## Finding the biaxial strain in the (001) plane that brings Fe3Co4Pd (Pm) to a chosen volume per atom

We look for the biaxial strain in the (001) plane that brings the volume per atom of Fe3Co4Pd (Pm) to 11.32 Å³, within 0.01 Å³, using PBEsol calculations in VASP. We can compute the crystal only at -1.5, -0.75, 0, +0.75 and +1.5 %.

At 0 %, the calculation returns 11.39 Å³.

So far the result is too high, and physics points the way: stretching a crystal usually gives it more volume. The search therefore tries -0.75 % and obtains 11.35 Å³.

Fitting a straight line to the last two runs, we expect the target at about -1.31 %. The run at -1.5 %, the nearest setting, returns 11.32 Å³.

That is within the tolerance, so the search stops here.